**Finding the biaxial strain in the (001) plane that gives ZrHf2SiO8 (I-4m2) its target strain normal to the plane**

We want the biaxial strain in the (001) plane at which the strain normal to the plane of ZrHf2SiO8 (I-4m2) comes to -0.981 %, give or take 0.100 %, and we are finding it with PBEsol in GPAW 26.7.0. For now, the set of settings we can run is limited to -1.5, -0.75, +0.75 and +1.5 %.

First up is the run at -0.75 %, which gives 0.509 %. Our current value is too high, and a crystal that is stretched in a plane usually gets thinner across it. That tells us which side to search, so the next setting was +0.75 %, giving -0.486 %. A straight line through the last two runs reaches the target at about +1.50 %. The nearest setting we can use is +1.5 %, which gives -0.947 %. That is within the tolerance, so the search ends here after three runs.